The question is at which strain along [001] under uniaxial stress the density of Sc4AlInN6 (C2/m) reaches 5.04 g/cm³, within 0.01 g/cm³. I answered it with PBE calculations in the unnamed code. For this I'm restricted to runs at -2, -1, 0, +1 and +2 %.

My first run was at 0 %, which gives 4.98 g/cm³.
The current value is too low. I went to -2 % because stretching a crystal usually lowers its density, and that run returned 5.04 g/cm³.
That falls inside the tolerance, and the search took two runs in total.